# Lattice parameter a of Cd2TeSe (P-6m2) as a function of pressure

The question is which pressure brings the lattice parameter a of Cd2TeSe (P-6m2) to 4.0837 Å, within 0.0070 Å. It is answered with PBE in GPAW 26.7.0. Values are available at 0, 1.5, 3, 4.5 and 6 GPa. Other settings have no entries.

The search begins at 3 GPa, with a result of 4.1165 Å. Because pressure usually shortens the lattice parameters, a value that is too high calls for a move to 6 GPa. The run with 6 GPa gives 4.0495 Å. A linear estimate from the last two runs gives about 4.5 GPa. We run at the nearest setting, 4.5 GPa, and get 4.0818 Å. This is close enough to 4.0837 Å. The search is complete.

Below is the full list of runs, in the order they were made.

```
pressure (GPa)	a (Å)
3	4.1165
6	4.0495
4.5	4.0818
```